The share of In replaced by Al at which In4AsP3 (I2_12_12_1) reaches a target Young's modulus

I looked for the share of In replaced by Al at which the Young's modulus of In4AsP3 (I2_12_12_1) reaches 78.30 GPa, within 2.00 GPa, by calculating it with PET-MAD-S 1.6+D3(BJ) in UPET. Only 0, 12.5, 62.5, 87.5 and 100 % can be used as settings.

Starting at 87.5 %, I obtain 108.13 GPa. The first result exceeds the target. To find out which way to go, I made a second run at 62.5 % and obtained 96.39 GPa. A linear estimate from the last two points gives about 24 %, so I chose the nearest available setting, 12.5 %. This yields 79.69 GPa. This is within the tolerance of the target, so I stopped the search here.